The question here is at which pressure the volume per atom of Al7NiPt2Ru4 (P4mm) reaches 12.901 Å³, within 0.020 Å³. I answered it with PBEsol calculations in VASP. I could run the calculations only at the following settings: 0, 2, 4 and 6 GPa.

I began at 4 GPa, which gave 13.016 Å³. It is known that pressure lowers the volume per atom. Because the current value was too high, this pointed to 6 GPa as the next setting, and the run there gave 12.903 Å³. This falls within the tolerance, and the search was complete.